**Dependence of the maximum zone-centre phonon frequency without LO shift of Al2RhIr (P4/mmm) on biaxial strain in the (001) plane**

For Al2RhIr (P4/mmm), the aim is a maximum zone-centre phonon frequency without LO shift of 444.9 cm⁻¹ within 1.0 cm⁻¹, reached by varying the biaxial strain in the (001) plane. The runs use LDA in SIESTA 5.4.2. Runs can be carried out at -1, 0, +1 and +2 %, and at no other setting.

The search begins at 0 %, where the result is 439.2 cm⁻¹. The result lies below the target. Since one run alone does not indicate the direction, a second run follows at +1 %, giving 431.7 cm⁻¹. By a linear estimate through the last two points, the target lies at about -0.8 %. The next run therefore uses -1 % and gives 444.5 cm⁻¹. The result therefore matches the target of 444.9 cm⁻¹ within the tolerance, and no further runs are needed.